**A search among crystals of space group Cm that contain tellurium for a wanted minimum direct gap**

Calculations with LAK in VASP are used to search 11 crystals of space group Cm that contain tellurium. The target is a minimum direct gap of 0.858 eV, with a tolerance of 0.070 eV. One candidate is calculated at a time. A prior relaxation with PBEsol provided the crystal structures.

The table gives the mean atomic mass of each candidate. These values are known in advance.

```
candidate,mean atomic mass (u)
Zn3PbTe2Se2,102.06
Ge4Sn2Te3Se3,95.64
Zn3CdTe4,102.37
MgZn2CdTe4,97.23
BiSbTe2Se,132.98
Be3CdTe4,81.23
Ta2BiPTe4O4,98.02
Zn3CdHg2Te6,122.94
Ge2SnTe2Se,99.69
Mg3Cd4Te6Se,97.65
GeSnTe2,111.63
```

Among crystals of space group Cm that contain tellurium, a higher mean atomic mass mostly goes with a smaller minimum direct gap. We use this to guide the search.

The starting candidate is MgZn2CdTe4. The value obtained is 2.078 eV. Too high. We move to a higher mean atomic mass and select Zn3CdHg2Te6, with 122.94 u. There the value is 0.900 eV. The search is complete after two runs. This is the crystal sought.